Using PBEsol in GPAW, we calculate the density of 11 crystals that contain germanium one by one until one comes within 0.2 g/cm³ of 5.7 g/cm³. Known mean atomic mass of the candidates:

```
candidate	mean atomic mass (u)
SiGe2SnO8 (Pm)	35.0
Be3GeC2 (P6_3/mmc)	20.6
TiVGe2 (Pmm2)	61.0
Hf2SiGeO8 (P2/m)	48.8
Ge5Sn2C (Pm)	76.6
AuPdGe2 (Pmn2_1)	112.2
SiGeO4 (Cc)	27.5
SrZrZn6Ge3 (P-6)	71.7
Si5Ge2C (Pmm2)	37.2
FeGe (zinc blende)	64.2
Si5GeSnC5 (P3m1)	32.7
```

The choice is guided by a trend seen in earlier results for crystals that contain germanium: the ones with a higher mean atomic mass mostly have a higher density. Starting with Be3GeC2, we get 3.9 g/cm³. Too low, so the next candidate should have a higher mean atomic mass. We take Si5Ge2C (37.2 u) and get 3.4 g/cm³. The result for Si5Ge2C moved away from the target, against the rule of thumb, so the mean atomic mass is not all that counts here. We carry on with the search. Since that falls short, we go for a higher mean atomic mass. FeGe, with a mean atomic mass of 64.2 u, gives 5.6 g/cm³. The result falls inside the tolerance, so this crystal is the one we were after.